Among 15 crystals that contain bismuth, one with an elastic constant C11 of 95 GPa, within 6 GPa, was sought. Each candidate was calculated in turn with PBEsol in the unnamed plane-wave code. Earlier calculations had already given the formation energy of every candidate. These values are listed below.

```json
[
  {"candidate": "LaNiBi", "structure": "half-Heusler", "formation energy (eV/atom)": -0.7042},
  {"candidate": "In2AgBiSe2", "structure": "I-4m2", "formation energy (eV/atom)": -0.1734},
  {"candidate": "NaZr2BiO6", "structure": "R3", "formation energy (eV/atom)": -2.6544},
  {"candidate": "FeBi2", "structure": "I4/mcm", "formation energy (eV/atom)": 0.2771},
  {"candidate": "LiMgBi", "structure": "half-Heusler", "formation energy (eV/atom)": -0.2861},
  {"candidate": "ScAlBi2O6", "structure": "P4/mmm", "formation energy (eV/atom)": -2.1151},
  {"candidate": "Ca6BiSbN2", "structure": "Fm-3m", "formation energy (eV/atom)": -1.1422},
  {"candidate": "Ti2TaBi", "structure": "P4/mmm", "formation energy (eV/atom)": -0.1430},
  {"candidate": "Bi4Se3", "structure": "R-3m", "formation energy (eV/atom)": -0.2688},
  {"candidate": "Gd2BiN", "structure": "P4/nmm", "formation energy (eV/atom)": -1.3532},
  {"candidate": "NaBiO3", "structure": "R3c", "formation energy (eV/atom)": -1.1545},
  {"candidate": "Ga2InBi2P", "structure": "P3m1", "formation energy (eV/atom)": 0.0477},
  {"candidate": "Hf4BiAsP2", "structure": "P-6m2", "formation energy (eV/atom)": -1.0746},
  {"candidate": "Ba2Ag2BiP", "structure": "P-6m2", "formation energy (eV/atom)": -0.6706},
  {"candidate": "Pb4Bi2O", "structure": "I4/mmm", "formation energy (eV/atom)": -0.2319}
]
```

The choice was guided by earlier results for crystals that contain bismuth, in which a higher formation energy mostly went with a lower elastic constant C11.

The search began with NaBiO3, which gave 181 GPa.

Too high, so the search moved to a higher formation energy, choosing In2AgBiSe2 at -0.1734 eV/atom. It gave 70 GPa.

By a straight line through the last two points, the target lay at a formation energy of about -0.3944 eV/atom. Among the remaining candidates LiMgBi was nearest (-0.2861 eV/atom) and gave 49 GPa.

With LiMgBi, the result moved away from the target despite its formation energy. The rule of thumb did not hold here, and the search went on. Since the value fell short of the target, Ba2Ag2BiP, with its lower formation energy of -0.6706 eV/atom, was taken next, giving 100 GPa.

The crystal sought had been found, after four runs.